This search concerned the strain along [110] under uniaxial stress needed for MnCr4FeS8 (F-43m) to reach a mean nearest-neighbour distance of 2.317 Å, within 0.001 Å. The mean nearest-neighbour distance was calculated with PBEsol, using GPAW 26.7.0. The calculations were restricted to the settings -3, -2, -1 and 0 %, and no other values were accessible.

Starting at 0 %, the first result was 2.322 Å. At this stage the result was too high. It is known that stretching a crystal usually moves its atoms apart, so the search moved to −2 %. There the value was 2.315 Å. A straight line through the last two runs reached the target at about −1.4 %. The nearest available setting was −1 %, which gave 2.318 Å. This met the target within the tolerance, which concluded the search.